We search 10 crystals that contain lanthanum for a crystal with a volume per atom of 23.092 Å³, accepting deviations up to 0.900 Å³. Each candidate is calculated separately with LDA in GPAW.

The candidates are listed below together with their mean atomic mass, which is known beforehand.

```
candidate    structure  mean atomic mass (u)
Sr3LaSi8          C222                    52
LaRhGe3           I4mm                    92
LaPd2Si2        I4/mmm                    82
LaAs       zinc blende                   107
NaLaSn2O6        Fm-3m                    50
LaGa2           P6/mmm                    93
LaBi         rock salt                   174
LaPd2Pb         P4/mmm                   140
LaYNb2O8            C2                    45
LaNi2      cubic Laves                    85
```

In earlier results for crystals that contain lanthanum, those with a higher mean atomic mass have mostly shown a larger volume per atom too, and the selection of candidates relies on this.

As the first candidate we take LaRhGe3. Its volume per atom comes out at 18.973 Å³. The result is below the target, so we continue with LaAs, a candidate with a higher mean atomic mass (107 u), and obtain 37.025 Å³. From the last two results on a straight line, the target lies at about 95 u in mean atomic mass. The run on LaGa2 (93 u) gives 22.556 Å³. The calculation for LaGa2 gives 22.556 Å³, which is within the tolerance, so the search is complete after three runs.